The question is at which biaxial strain in the (0001) plane the density of NbW2CN2 (P-6m2) reaches 13.78 g/cm³, within 0.03 g/cm³. I answered it with calculations using PBEsol in VASP. Settings other than -2.4, -1.6, -0.8 and 0 % could not be run, so only those values are covered.

A first run at 0 % yields 13.42 g/cm³. The value so far is too low. Since stretching a crystal usually lowers its density, the next setting to try is −0.8 %, which gave 13.59 g/cm³.

Linearly, the last two runs point to about −1.69 %. I used −1.6 %, the nearest setting, and got 13.76 g/cm³. With that, the target is met within tolerance and no further runs are needed.